The question addressed here is at which strain along [111] under uniaxial stress the uniaxial stress of CsMgF3 (cubic perovskite) reaches -4.19 GPa, within 0.40 GPa, and it is answered by PBEsol calculations in VASP. Calculations are available only at -3, -1.5, +1.5 and +3 %, so the answer can be given only in terms of these settings.

The first run, at +1.5 %, gives 1.82 GPa. The present value is too high. Given that more stretching needs more tensile stress, the appropriate step is towards -1.5 %, and the run at that setting returned -1.93 GPa. Drawing a straight line through the two most recent runs places the target at roughly -3.3 %, so the next run is made at the nearest available setting, -3 %, and gives -3.96 GPa. This lies within the tolerance of the target, and the search therefore ends here.